### A search among crystals that contain cadmium for a given effective electron mass

We ask which of 10 crystals that contain cadmium has an effective electron mass of 0.11 mₑ, within 0.01 mₑ, and calculate the effective electron mass one candidate at a time with PBEsol in VASP. The table below lists the band gap of every candidate from earlier calculations.

```json
[
  {"candidate": "ZnCd3Se2S2", "structure": "Cmm2", "band gap (eV)": 0.816},
  {"candidate": "NaCdBO3", "structure": "C2/c", "band gap (eV)": 2.021},
  {"candidate": "Cd3HgSeS3", "structure": "P3m1", "band gap (eV)": 0.300},
  {"candidate": "MgCdCu4Si2Se8", "structure": "Pm", "band gap (eV)": 0.592},
  {"candidate": "ZnCd3SeS3", "structure": "Ima2", "band gap (eV)": 0.902},
  {"candidate": "MgCd4HgSe3S3", "structure": "Cm", "band gap (eV)": 0.680},
  {"candidate": "CdBiS2I", "structure": "C2/m", "band gap (eV)": 1.504},
  {"candidate": "CdSiGeSnO7", "structure": "P1", "band gap (eV)": 2.286},
  {"candidate": "Zn3CdSeS3", "structure": "R3m", "band gap (eV)": 1.428},
  {"candidate": "Ga2CdSiAs4", "structure": "I-42m", "band gap (eV)": 0.343}
]
```

The search draws on earlier results for crystals that contain cadmium, in which the effective electron mass is mostly larger where the band gap is larger.

Our first calculation, on Cd3HgSeS3, returns 0.05 mₑ. Too low. The next candidate, MgCdCu4Si2Se8, has a larger band gap (0.592 eV) and yields 0.09 mₑ. A linear estimate from the last two results suggests a band gap of about 0.738 eV. Among those left, MgCd4HgSe3S3 is closest with 0.680 eV. Its result is 0.08 mₑ. The rule of thumb fails for MgCd4HgSe3S3, whose result moves away from the target, showing that the band gap does not settle everything. The search proceeds. Since the value lies below the target, we choose a larger band gap and calculate ZnCd3Se2S2 (0.816 eV), which gives 0.09 mₑ. From a linear estimate, the target lies at a band gap of about 1.088 eV. Among the candidates left, ZnCd3SeS3 is closest with 0.902 eV, giving 0.11 mₑ. This crystal meets 0.11 mₑ, and the search concludes.